Crystals of space group Cm: screening by minimum optical phonon frequency

The aim is to find, among 12 crystals of space group Cm, one with a minimum optical phonon frequency of 21.73 cm⁻¹ (tolerance 3.00 cm⁻¹). Candidates are calculated one by one using MACE-MPA-0 in MACE 0.3.16. Values of bulk modulus from earlier calculations are listed for every candidate below.

```
candidate   bulk modulus (GPa)
Cd2MoSiO7                   87
AlIn5As6                    55
CoNi3Pt2                   217
In2GeSnO7                   98
Al6PN5                     159
Al2Ga3AsP4                  85
Sc2NbSbO8                  146
NbW2Si5Ge                  238
ZnHg3Se2S2                  47
In6PN5                      97
Nb5Se3S                    125
KZrTiBiO6                   62
```

Earlier results for crystals of space group Cm show that those with a higher bulk modulus mostly have a higher minimum optical phonon frequency, and this guided the choice of candidates. In6PN5 is calculated first and gives 60.11 cm⁻¹. As the result exceeds the target, the next candidate has a lower bulk modulus. ZnHg3Se2S2 (47 GPa) yields 21.66 cm⁻¹. That matches 21.73 cm⁻¹ closely enough, so the search stops after two runs.